Of 13 crystals that contain gold, one is sought whose density is 14.59 g/cm³, within 0.40 g/cm³. Runs use SevenNet-l3i5 in SevenNet, one candidate after another. The table lists the mean atomic mass of each candidate, which is already known.

```
candidate              mean atomic mass (u)
In3AuP2Te2 (P-4m2)                      107
LuZrAu4 (C2/m)                          176
AuPt2 (CdI2 type)                       196
NiCu2AuSn4 (P3m1)                       107
AuReO4 (I4_1/a)                          75
ScAuSn (half-Heusler)                   120
Ga2InAu2 (P6_3/mmc)                     130
CuAu5Sn6 (P-3m1)                        147
InAuPdSn (P3m1)                         134
Mg2ZnAu3 (P-3m1)                        117
Cu2AuSn (F-43m)                         111
Na3AuO3 (P4_2/mnm)                       45
CuAuSn2 (Pnnm)                          124
```

In earlier results for crystals that contain gold, the density was mostly higher where the mean atomic mass was higher. This rule, limited to crystals that contain gold, informs the selection. The search starts with InAuPdSn, whose density comes out at 10.09 g/cm³. That is too low, so next comes a crystal with a higher mean atomic mass: LuZrAu4, at 176 u. It gives 14.74 g/cm³. This is the crystal in question, and the search ends.